Films that contain indium with a chosen ionisation energy

Search among 10 films that contain indium for an ionisation energy of 4.582 eV, within 0.060 eV. Each ionisation energy is calculated separately, with PW91 in SIESTA 5.4.2. We start from known values. Earlier calculations give the following mean nearest-neighbour distance for the candidates:

<table>
<tr><th>candidate</th><th>crystal structure</th><th>film</th><th>mean nearest-neighbour distance (Å)</th></tr>
<tr><td>GaInN2(11-20)</td><td>–</td><td>8 Å, In at the surface</td><td>1.99</td></tr>
<tr><td>In2PN(11-20)</td><td>P3m1</td><td>3.9 Å</td><td>2.20</td></tr>
<tr><td>In2BiP(110)</td><td>–</td><td>10 Å, P at the surface</td><td>2.72</td></tr>
<tr><td>Sc2Ga5In3N10(11-20)</td><td>–</td><td>8 Å, Sc at the surface</td><td>1.98</td></tr>
<tr><td>In2BiAs(110)</td><td>–</td><td>10 Å, As at the surface</td><td>2.79</td></tr>
<tr><td>Al2Ga5In3N10(11-20)</td><td>–</td><td>8 Å, Al at the surface</td><td>1.93</td></tr>
<tr><td>GaIn2Sb3(010)</td><td>Imm2</td><td>6.9 Å</td><td>2.79</td></tr>
<tr><td>InBi(110)</td><td>–</td><td>10 Å, Bi at the surface</td><td>2.96</td></tr>
<tr><td>TaInO4(010)</td><td>P2/c</td><td>5.8 Å</td><td>1.95</td></tr>
<tr><td>Ga5In3Bi2N10(11-20)</td><td>–</td><td>8 Å, Bi at the surface</td><td>2.00</td></tr>
</table>

Among films that contain indium, earlier results link the two properties. When the mean nearest-neighbour distance is larger, the ionisation energy is mostly lower. The choice follows this.

1. The search begins with InBi(110), whose ionisation energy is 4.008 eV.
2. Too low. Next comes a crystal with a smaller mean nearest-neighbour distance, In2BiAs(110) (2.79 Å). Result: 4.544 eV.

The tolerance is met, so this is the crystal we wanted.